We search 11 crystals that contain silicon for a formation energy of -2.7721 eV/atom, within 0.1000 eV/atom, calculating one candidate at a time with WC in GPAW.

Our starting point is the mean atomic mass of each candidate, listed below.

```
candidate	mean atomic mass (u)
TiMoSiGe (P3m1)	61.1
SnSiO4 (P-4m2)	35.1
VMoSi3Ge (Amm2)	50.6
SiF3 (Fm-3m)	21.3
SiO2 (P4_12_12)	20.0
Si3P4 (P-43m)	29.7
TaPtSi (half-Heusler)	134.7
ZrCo6Si6 (P6/mmm)	47.2
SiO2 (rutile)	20.0
Sr2SiO4 (I4/mmm)	38.2
ZrSi5N8 (F-43m)	24.6
```

Earlier results on crystals that contain silicon point to a trend: where the mean atomic mass is higher, the formation energy is mostly higher. This trend guides the choice. For SiF3, our first candidate, the formation energy is -2.5584 eV/atom. The value is too high. Next comes SiO2 (P4_12_12), whose mean atomic mass of 20.0 u is lower, and it gives -2.7732 eV/atom. That value matches the target, -2.7721 eV/atom, and the search ends after two runs.